Search over strain along [111] under uniaxial stress for a given transverse strain in NiSi2 (fluorite)

Calculations with PBEsol in GPAW serve to determine the strain along [111] under uniaxial stress at which NiSi2 (fluorite) reaches a transverse strain of 0.26 %, within 0.06 %. The accessible settings are limited to -2, -1, +1 and +2 %, and no intermediate values can be run.

A first run at +2 % yields -0.56 %. Because a crystal that is stretched in one direction usually shrinks across it, a value that is too low indicates which side to search next. The choice is -1 %, giving 0.29 %.

This is within the tolerance of the target, and the search ends. An interpolation between the runs places exactly 0.26 % at about -0.89 %.